**Screening crystals that contain bromine for a set band gap**

Using PBE+D3(BJ) in GPAW 26.7.0, we calculate the band gap of 11 crystals that contain bromine, one at a time, until we find one at 2.452 eV within 0.100 eV.

For each candidate, the formation energy is already known from earlier calculations. The values are collected in the following table.

| candidate | structure | formation energy (eV/atom) |
|---|---|---|
| ScNbBr2N2 | Pmm2 | -1.491 |
| TiBr3 | R-3 | -1.446 |
| ReMoP2Br2 | P-6m2 | -0.092 |
| VTlP2Br2 | P-6m2 | -0.358 |
| K2SrH2Br2 | P4/mmm | -1.223 |
| Mg4Pb2I11Br | Pm | -1.245 |
| HfTiBrCl7 | P1 | -1.778 |
| Br2Cl3F3 | Cm | -0.550 |
| AlCuI3Br | Cm | -0.741 |
| Ga2SbBr | Cm | -0.253 |
| TaFeP2Br2 | P-6m2 | -0.296 |

We can use what earlier results tell us about crystals that contain bromine. In these, the ones with a higher formation energy mostly have a smaller band gap, and this steers the search. Starting with Ga2SbBr, we find a band gap of 0.637 eV. Too low. The next candidate should have a lower formation energy, so we pick Mg4Pb2I11Br, with -1.245 eV/atom, and get 2.420 eV. This crystal matches the target of 2.452 eV, so the search ends after two runs.